Selection by ionisation energy among films with (100) faces

The ionisation energy of 15 films with (100) faces is computed candidate by candidate at the PBE level in CP2K until a value of 4.833 eV within 0.100 eV is obtained. Structural relaxation was performed separately, using PBEsol, before the properties were computed.

Below, the candidates are given with the band gap known from earlier calculations.

```
candidate        crystal structure    film  band gap (eV)
AlIn2Cu3O6(100)               C2/m  15.2 Å          0.384
Al4GaAs5(100)                  I-4  13.5 Å          0.584
BaHCl(100)                  P4/nmm   6.5 Å          3.167
NbAlO4(100)                   C2/m  17.4 Å          3.164
ScInN2(100)                   C2/m  20.6 Å          1.577
LiCuS2(100)                   Pnnm   5.8 Å          1.006
CsTlP2S6(100)                 Imm2   7.1 Å          1.711
Ag3PS4(100)                 Pmn2_1  11.3 Å          1.808
Al5Sb2P3(100)                I-4m2   8.1 Å          0.612
Ag2S(100)                     Cmcm   4.6 Å          2.060
YSc4N5(100)                   C2/m  13.9 Å          0.270
GaInTe5(100)                   I-4  15.9 Å          0.900
ScNbO4(100)                 Pmn2_1   5.1 Å          3.212
Ga2In3Sb5(100)                  C2  20.1 Å          0.572
Al3In2AsP4(100)               Imm2   8.0 Å          1.419
```

For films with (100) faces, it is known from earlier results that the ionisation energy is mostly higher where the band gap is larger. This relation is applied when candidates are chosen. The first candidate, ScNbO4(100), yields an ionisation energy of 6.614 eV. A smaller band gap is sought next because the value is too high, and Al3In2AsP4(100), with a band gap of 1.419 eV, gives 5.689 eV. The result lies above the target, and the next candidate is therefore Ga2In3Sb5(100), whose band gap is smaller at 0.572 eV. A value of 4.624 eV is obtained. A straight line through the last two results places the target at a band gap of about 0.738 eV. Of the remaining candidates, Al5Sb2P3(100) (0.612 eV) lies closest and gives 5.018 eV. As the result is too high, Al4GaAs5(100) is calculated next, its band gap of 0.584 eV being smaller. It yields 4.932 eV. This result is within the tolerance, so this crystal was identified as the one sought.